Here we search 13 crystals of space group Cm for a minimum direct gap of 1.026 eV, allowing 0.090 eV. The calculations use PBEsol in Quantum ESPRESSO 7.5 and treat one candidate at a time.

Earlier calculations provide the formation energy of every candidate, which we collect here.

| candidate | formation energy (eV/atom) |
|---|---|
| MgZn3Hg2Se6 | −0.57 |
| Cs4P3Cl3 | −1.09 |
| Al3Ga2P4N | −0.54 |
| AlGa3InAs4P | −0.32 |
| Zn5PbSe3S3 | −0.61 |
| ScGaB2N4 | −0.76 |
| Ga5As3P2 | −0.35 |
| AlInBAs3 | −0.07 |
| ScAl2InS6 | −1.13 |
| Mg4CdO5 | −2.31 |
| GaAl3N4 | −1.27 |
| Ti2SnPb3O9 | −2.06 |
| TaNb2VO10 | −2.62 |

Among crystals of space group Cm, a higher formation energy has mostly gone together with a smaller minimum direct gap in earlier results. This helps us decide which candidate to try next. The first candidate is Mg4CdO5, and its minimum direct gap comes out as 1.906 eV. That lies above the target, so we look for a higher formation energy. The choice is ScAl2InS6, whose formation energy is −1.13 eV/atom, and the result is 1.577 eV. This is too high, so we turn to a crystal with a higher formation energy: Zn5PbSe3S3, whose formation energy is −0.61 eV/atom. It gives 1.504 eV. Since the value is too high, the next candidate should have a higher formation energy. We take AlGa3InAs4P, with −0.32 eV/atom, which gives 0.506 eV. A linear estimate gives a formation energy of about −0.47 eV/atom. Among the remaining candidates, Al3Ga2P4N comes closest at −0.54 eV/atom. It gives 1.073 eV. This crystal is the one we were looking for, so the search ends here.